We searched for the strain along [010] under uniaxial stress that brings the minimum direct gap of Ba3ZrTi2O9 (Pmm2) to 2.572 eV within 0.007 eV, using PBEsol in VASP. The calculations are limited to -2.4, -1.6, -0.8 and 0 %.

A first calculation at -1.6 % yields 2.557 eV.

That is too low, and one run does not show which way to go, so a second run follows at -2.4 %. It gives 2.590 eV. No available setting reaches 2.572 eV within tolerance. It lies between the results for the neighbours -2.4 % and -1.6 %, of which -1.6 % is closer, with 2.557 eV. A straight line between them gives about -1.96 %.